Among 13 crystals that contain magnesium, the one with an effective electron mass of 0.181 mₑ is to be found, to within 0.010 mₑ. The candidates are calculated one at a time in VASP with PBEsol. From earlier calculations, the minimum direct gap is already available for every candidate. These values are shown below.

| candidate | minimum direct gap (eV) |
|---|---|
| MgBeCdS3 (P3m1) | 2.1 |
| MgFePbH6 (F-43m) | 0.6 |
| MgAlGaO4 (R3m) | 2.9 |
| Mg2BrCl3 (P-6m2) | 2.9 |
| MgZnCdO3 (P2_1/m) | 1.1 |
| MgSn2Br6 (P-31m) | 1.9 |
| MgZn4O5 (P6_3mc) | 1.0 |
| Mg2ZrHfO6 (I4/m) | 2.0 |
| Mg3Cd5O8 (Pm) | 0.5 |
| MgZn2O3 (P6_3mc) | 1.3 |
| MgZnCd2O4 (Cm) | 0.4 |
| Mg2HfSnO6 (P4/mmm) | 1.2 |
| Mg4SiSnO8 (P3m1) | 2.9 |

For crystals that contain magnesium, the minimum direct gap and the effective electron mass have mostly risen together in earlier results: a larger minimum direct gap went with a larger effective electron mass. The next candidate is chosen on this basis.

1. The search is started with Mg4SiSnO8. Its effective electron mass comes out as 0.412 mₑ.
2. The result lies above the target. For this reason MgSn2Br6 is taken next, as its minimum direct gap is smaller (1.9 eV). A value of 0.333 mₑ is obtained.
3. A smaller minimum direct gap should bring the value down, so MgZn4O5 is chosen, with 1.0 eV. Its result is 0.186 mₑ.

This crystal is therefore the one that was looked for, and the search is complete.